I looked for the thickness of a film with (110) faces that brings the ionisation energy of BeSe (zinc blende) to 6.466 eV, within 0.020 eV, using LDA in GPAW 26.7.0. Keep in mind that runs are only possible at 3.6, 5.4, 7.2 and 9 Å, so the answer has to be one of those settings.

Starting at 9 Å, the result is 6.114 eV. Since the first run used an extreme setting and its value was too low, the search can only move one way from there. The next run, with 7.2 Å, gave 6.169 eV. Still not there, though the change went the right way. The next run, at 5.4 Å, gives 6.236 eV. That was a step in the right direction but too small. At 3.6 Å, further on, the result is 6.464 eV. This one is inside the tolerance, which ends the search.